This section searches for the strain along [100] under uniaxial stress that brings the mean nearest-neighbour distance of LaYAl2O6 (Imm2) to 1.9800 Å, to within 0.0004 Å, using r2SCAN calculations in VASP. For this question the available settings are -1.6, -0.8, 0, +0.8 and +1.6 %. No other values can be computed.

The search starts at 0 %, with a result of 1.9829 Å. Here the value is too high, and stretching a crystal usually moves its atoms apart. This points to −1.6 % as the next setting, which yields 1.9769 Å. A straight line through the last two runs reaches the target at about −0.77 %. The nearest available setting is −0.8 %, which gives 1.9800 Å. This meets the target of 1.9800 Å within the tolerance, and no further runs are needed.